The goal is the pressure that brings the band gap of CdSe (zinc blende) to 0.38 eV, with a tolerance of 0.02 eV. The runs use PBE in the unnamed code. Only the settings -2, -1, 0, 0.9, 2.1, 4.5, 9, 15 and 22.5 GPa are available for runs.

We start at 0 GPa and obtain 0.49 eV.

To find the direction after a result above the target, we run at -2 GPa and obtain 0.39 eV. This value falls within the tolerance, and the search concludes.